The question here concerns GePb5C4 (P3m1): for what pressure is its density equal to 9.63 g/cm³, within 0.02 g/cm³? I address it with PBEsol, as implemented in VASP. The available data are limited to the settings 0, 1, 2 and 3 GPa.

The first run, at 0 GPa, gives 9.28 g/cm³. The search has so far produced a value that is too low. As pressure raises the density, the setting to try next is 1 GPa. Its result is 9.40 g/cm³. From the last two runs, a linear estimate puts the target at roughly 2.9 GPa. At 3 GPa, the nearest available setting, the result is 9.63 g/cm³. This lies within the tolerance of the target, so I end the search here, after three runs.

I summarise the runs of this section in the table below, keeping the order in which they were done.

```
pressure (GPa),density (g/cm³)
0,9.28
1,9.40
3,9.63
```